The question addressed by these r2SCAN+rVV10 calculations in the unnamed plane-wave code is at which strain along [110] under uniaxial stress the volume per atom of MgSc (CsCl type) equals 23.25 Å³, within a tolerance of 0.02 Å³. Only the settings -2, -1, 0, +1 and +2 % were available for the runs.

We start at 0 %, where the calculation yields 23.13 Å³. At this point the result is too low. It is known that stretching a crystal usually gives it more volume. This points the search toward +2 %, where the value is 23.38 Å³. According to a straight line through the previous two runs, the target lies at about +1.0 %. At +1 %, the setting closest to this, the calculation gives 23.25 Å³. This is within the tolerance of the target, so the search ends here.